Calculations with PBEsol in VASP are used to find which of 11 crystals of four elements has a Young's modulus of 124.4 GPa to within 10.0 GPa, treating one candidate at a time. The volume per atom of each candidate is known from earlier calculations and is listed below.

\begin{tabular}{lr}
\hline
candidate & volume per atom (Å³) \\
\hline
SrCaTi2O6 (P4/mmm) & 11.596 \\
YGaCu2O4 (P-3m1) & 13.132 \\
BaSrHN (Cm) & 20.371 \\
SnPbSeS (Pmm2) & 26.541 \\
YCuTeO (Pmm2) & 20.344 \\
Cs2AgAsCl6 (Fm-3m) & 27.242 \\
Zr3Al3Cu2Rh (P-62m) & 16.491 \\
CsZn4AsP2 (P4/mmm) & 21.411 \\
Li3SbTe3S (R3m) & 33.038 \\
HfSi2GeO8 (Cmm2) & 9.349 \\
ScCuTeS (Pmm2) & 20.657 \\
\hline
\end{tabular}

For crystals of four elements, the Young's modulus is mostly lower where the volume per atom is larger, according to earlier results. This relation informs the selection.

For Li3SbTe3S, the first candidate, the result is 9.3 GPa. The result lies below the target. Moving to a smaller volume per atom, the next candidate is SnPbSeS (26.541 Å³), which gives 63.1 GPa. On a linear estimate from the last two results, the target corresponds to a volume per atom of about 19.138 Å³. The nearest remaining candidate is YCuTeO, with 20.344 Å³. It gives 81.6 GPa. Since the value falls short of the target, the next candidate should have a smaller volume per atom. The calculation for Zr3Al3Cu2Rh, whose volume per atom is 16.491 Å³, gives 173.0 GPa. This concludes the search without a suitable crystal. The computed values, read together with the search rule, indicate that the wanted volume per atom lies between 16.491 Å³ and 20.344 Å³. The list of untried candidates contains none in that range. The nearest result was 81.6 GPa, found for YCuTeO.